Among 8 crystals of space group P4/mmm that contain tellurium, one with a minimum direct gap of 1.4 eV, within 0.1 eV, was to be found. Candidates were calculated one at a time with HSE06@PBE in GPAW. Structural relaxation had been carried out beforehand with PBE.

The mean atomic mass is already known for every candidate and is listed below:

```
candidate    mean atomic mass (u)
SrLi4Te2Br2                    59
SnPbTe2                       145
CaPbTe2                       126
Pb6TeSe2S3                    135
Pb2TeS                        144
BaSrTeO                        92
SnPb3Te4                      156
Ba3ZnP2Te                      95
```

Earlier results for crystals of space group P4/mmm that contain tellurium show that those with a higher mean atomic mass mostly have a smaller minimum direct gap, and this was used to guide the choice of candidates.

First, SnPb3Te4 was calculated, with a result of 0.7 eV. To bring the result up, Pb6TeSe2S3 was taken next, as its mean atomic mass of 135 u is lower. It gave 0.4 eV. The result for Pb6TeSe2S3 moved away from the target, against the rule of thumb, so the mean atomic mass is not all that counts. The search was continued. To bring the result up, Ba3ZnP2Te was taken next, as its mean atomic mass of 95 u is lower. It gave 1.4 eV. This crystal is therefore the one that was looked for, and the search was ended there.